Which of 11 crystals that contain mercury has an elastic constant C12 of 30.31 GPa, within 1.00 GPa? We calculate the elastic constant C12 for one candidate at a time with PET-OMat-S+D3(BJ) in UPET. We already know the volumes per atom from earlier calculations. They are:

```
candidate   structure  volume per atom (Å³)
Zn3HgS4          P3m1                 20.94
Zn2HgS3           R3m                 21.45
Cd2HgTe3         P3m1                 34.88
Cd2HgSe3         P3m1                 28.97
HgPbSe2          P3m1                 31.88
CdHgS2           P3m1                 25.60
ZnHg2Te3        I-4m2                 32.71
Cd2HgS3          P3m1                 25.44
Cd2HgTe2Se       P3m1                 32.83
HgPbI4           P3m1                 38.65
ZnHg2S3         I-4m2                 23.58
```

In crystals that contain mercury, a larger volume per atom tends to come with a lower elastic constant C12. Earlier results show this, and it steers the next pick.

Starting with ZnHg2S3, we obtain 34.78 GPa. Since the value is too high, the next candidate has a larger volume per atom. That is CdHgS2, with 25.60 Å³. Its result is 50.43 GPa. CdHgS2 breaks the rule, since its result moved away from the target. The volume per atom alone does not decide. We continue. Since the value is too high, the next candidate has a larger volume per atom. That is Cd2HgTe3, with 34.88 Å³. Its result is 31.31 GPa. This is the crystal we looked for.